**Volume per atom across crystals of space group P3m1: searching for a target value**

To find which of 14 crystals of space group P3m1 has a volume per atom of 8.93 Å³ within 0.70 Å³, I calculated the volume per atom for one candidate at a time with rev-vdW-DF2 in CP2K. The table below gives the known mean atomic mass of each candidate.

```
candidate  mean atomic mass (u)
Pt3TeSe5                    123
CuPdSnBi                    124
PtSiSnC                      88
B2PN                         17
ZrHfTiSe6                    88
ZnCdSe2                      84
HfTeSe                      128
Mo2Se3S                      77
ReWTeS3                      99
HfNbCN                       74
HfTaSnTe6                   138
HfWSe2S2                     97
TaSiC2                       58
TaPtSnS6                     76
```

A rule of thumb from earlier work on crystals of space group P3m1: where the mean atomic mass is higher, the volume per atom is mostly larger. This guides the choice here.

1. For HfTaSnTe6, the first one tried, the volume per atom is 30.89 Å³.
2. The result is above the target, so I moved to a crystal with a lower mean atomic mass, namely B2PN (17 u). That gives 8.83 Å³.

So this crystal is the one, found after two runs.